We look for the strain along [110] under uniaxial stress at which the band gap of LaTeCl (P4/nmm) reaches 0.571 eV within 0.005 eV, and answer this with PBEsol calculations in FLEUR. The calculations start from crystal structures relaxed with r2SCAN. Calculations are possible at -3.6, -2.4, -1.2 and 0 % and at no intermediate or further settings.

The search begins at 0 %, where the result is 0.585 eV. A first result above the target at the outermost setting leaves only one direction open. The search therefore turns to -2.4 % and finds 0.536 eV. From a linear estimate through the last two runs, the target lies at about -0.7 %. The closest setting we can use is -1.2 %, which gives 0.561 eV. Since -1.2 % and 0 % are adjacent settings whose results lie on either side of 0.571 eV, and neither lies within the tolerance, the search stops here. It reports -1.2 % as the closest, with 0.561 eV, and estimates from a straight line that the target corresponds to about -0.7 %.